The aim here is to find the pressure at which B2SbAs (R3m) has a c-axis lattice thermal conductivity at 300 K of 202.6 W/(m K), give or take 2.0 W/(m K). Each run uses PBEsol in VASP 6.6.1. The available settings are limited to 0, 2, 4 and 8 GPa.

We start at 0 GPa, which gives 192.2 W/(m K).

Run one used an extreme setting, and its value was too low. That leaves settings on one side only, and 2 GPa comes next, giving 203.3 W/(m K). That is within tolerance of the target, so the search stops here after two runs.